We seek the pressure at which LiH (rock salt) has a volume per atom of 6.58 Å³ (tolerance 0.08 Å³). The volume per atom is calculated with PBE, using the unnamed code. The runs are restricted to -1, 0, 0.3, 0.7 and 10 GPa, and no other settings are available.

The first run, at 0 GPa, gives 8.04 Å³. The value so far is too high. Since pressure lowers the volume per atom, the next setting to try is 0.3 GPa, which gives 7.98 Å³. Linearly, the target would lie at about 7.30 GPa. The closest setting available is 10 GPa. It gives 6.60 Å³. This falls within the tolerance, which ends the search.